The longitudinal speed of sound of crystals of four elements and the search for a given value

The question was which of 13 crystals of four elements has a longitudinal speed of sound of 4.3 km/s, within 0.1 km/s. The longitudinal speed of sound had to be calculated with PET-OMat-S in UPET 0.3.1 for one candidate at a time. The mean atomic mass is already known for every candidate and is listed below:

| candidate | structure | mean atomic mass (u) |
|---|---|---|
| MgCdHgSe3 | P3m1 | 95.70 |
| TiTaPtRu | Pmmm | 131.24 |
| TaGaCd2P4 | Pmm2 | 74.92 |
| Ga2InAsP2 | Cc | 65.19 |
| SiGePbC | R3m | 79.98 |
| TiCo6Si5Ge | P-6m2 | 47.27 |
| Al2In4P3N3 | P3m1 | 54.02 |
| TaAlNiRu | P4mm | 91.92 |
| Al6Sb3As2P | Pmm2 | 59.00 |
| AlGa6As4P3 | R3m | 59.85 |
| NbCrMo2N4 | P2/m | 49.10 |
| Co3Ni5Si3Ge | Pm | 52.26 |
| Al3InCo2Ni2 | I4mm | 53.88 |

The search was guided by a trend seen in earlier results for crystals of four elements, namely that a higher mean atomic mass mostly comes with a lower longitudinal speed of sound.

The first calculation, for Al3InCo2Ni2, gave 5.8 km/s.

This value is too high. A higher mean atomic mass was called for, so I chose SiGePbC, at 79.98 u, which gave 4.3 km/s.

The search can stop here, as this crystal matches the target value, 4.3 km/s.